Search over biaxial strain in the (001) plane for a target maximum atomic spin moment in Sr2TiRuO6 (P4/mbm)

Which biaxial strain in the (001) plane gives Sr2TiRuO6 (P4/mbm) a maximum atomic spin moment of 0.80 μB, within 0.02 μB? Runs with WC in SIESTA are used to find it. The crystal structures were relaxed with PBE before these calculations. Runs are available only at -2, -1, 0, +1 and +2 %.

Starting at 0 %, the calculation gives 0.96 μB.
The value is above the target. The direction is not yet known. A second run at +1 % gives 1.06 μB.
A straight line through the last two runs reaches the target at about -1.6 %. The nearest available setting is -2 %. It gives 0.79 μB.
The target of 0.80 μB is reached within the tolerance. The search ends here after three runs.